**Choosing the share of Pt replaced by Au for a set mean nearest-neighbour distance in TiPt8 (I4/mmm)**

Wanted is the share of Pt replaced by Au at which the mean nearest-neighbour distance of TiPt8 (I4/mmm) comes to 2.880 Å, give or take 0.007 Å. The answer comes from calculations with SevenNet-0 in SevenNet. Runs are possible only at 0, 37.5, 50 and 100 %.

The search begins at 0 %, which gives 2.748 Å.

At the extreme setting of the first run, the value is too low. This leaves settings on one side only. The search moves to 50 %. It gives 2.767 Å.

The result is still short of the target, though it moved the right way. The next run, at 100 %, gives 2.882 Å.

This is within the tolerance. The search ends.